The biaxial strain in the (001) plane is sought at which the mean nearest-neighbour distance of ZrNi (Cmcm) comes to 2.628 Å, within 0.001 Å. The mean nearest-neighbour distance is calculated with PBEsol in VASP 6.6.1. Restriction: the setting is limited to -2.4, -1.6, -0.8 and 0 %.

First result, at -1.6 %, is 2.631 Å. Since the value is too high and one run cannot show the direction, the next run is at -2.4 %. It gives 2.636 Å.

The linear estimate is about -1.12 %, and the nearest setting available is -0.8 %. It gives 2.624 Å. The available settings do not reach 2.628 Å within the tolerance. The bracketing neighbours are -1.6 % and -0.8 %, and the closer of the two is -1.6 %, with 2.631 Å. Joining the two results by a straight line, the target corresponds to about -1.26 %.